Screening films with (010) faces that contain oxygen by electron affinity

Among 10 films with (010) faces that contain oxygen, one with an electron affinity of 5.676 eV is sought, within 0.100 eV. The electron affinity comes from PBE0@PBE runs in GPAW, one candidate after the other. The structures used here are r2SCAN relaxations.

Known values of the band gap, from earlier calculations:

| candidate | crystal structure | film | band gap (eV) |
|---|---|---|---|
| Li5AlO4(010) | Pmmn | 6.4 Å | 5.3 |
| Nb2O5(010) | Pmmn | 19.3 Å | 3.9 |
| Ta2O5(010) | Cmmm | 19.5 Å | 3.5 |
| SnSiO4(010) | Cmmm | 12.9 Å | 4.2 |
| LaTaO4(010) | P2/c | 5.7 Å | 7.1 |
| KClO3(010) | P2_1/m | 5.6 Å | 7.7 |
| NaNO2(010) | Imm2 | 10.8 Å | 4.7 |
| Al2SiGeO7(010) | Cm | 11.8 Å | 5.6 |
| In2O3(010) | Pbcn | 11.0 Å | 2.3 |
| Y2O3(010) | Pccn | 12.1 Å | 4.5 |

Among films with (010) faces that contain oxygen, a larger band gap has mostly gone with a smaller electron affinity in earlier results. The choice follows this trend.

Starting with LaTaO4(010) gives 1.242 eV. Since the value is too low, Ta2O5(010) is tried next for its smaller band gap of 3.5 eV. It gives 3.712 eV. That is too low, so the next candidate has a smaller band gap: In2O3(010), at 2.3 eV. It gives 5.720 eV. A match. Search finished after three runs.